The goal is to find the strain along [100] under uniaxial stress at which the volume per atom for SnPbTe2 (P4/mmm) comes to 34.024 Å³, within 0.010 Å³. I ran PET-MAD-S 1.6 calculations in UPET at several settings. The calculations can only be done at -0.75, 0, +0.75 and +1.5 %. Any answer has to come from that set.

The first setting tried is 0 %, which gives 33.876 Å³.

The current value is too low, and stretching a crystal usually gives it more volume. That makes +1.5 % the sensible next step. It gave 34.031 Å³.

This one is inside the tolerance, which ends the search.